# Finding the biaxial strain in the (10-10) plane that gives CsVBr3 (P6_3/mmc) a chosen maximum zone-centre phonon frequency without LO shift

At which biaxial strain in the (10-10) plane does the maximum zone-centre phonon frequency without LO shift of CsVBr3 (P6_3/mmc) reach 272.80 cm⁻¹, within 0.80 cm⁻¹? Calculations with PBEsol in the unnamed plane-wave code answer this. Runs can only be done at 0, +1.5, +3 and +4.5 %.

The search starts at 0 %. The result is 288.39 cm⁻¹. The result of the first run, taken at an end of the available settings, is too high. This leaves the settings on one side only. With +1.5 %, the calculation gives 282.81 cm⁻¹. A straight line through the last two runs reaches the target at about +4.2 %. The nearest available setting is +4.5 %, which gives 272.30 cm⁻¹. That meets the target within the tolerance, so the search finishes with three runs.

The runs above are gathered in one table, in the order of calculation.

```
strain (%),"max. phonon at Γ, no LO shift (cm⁻¹)"
0,288.39
1.5,282.81
4.5,272.30
```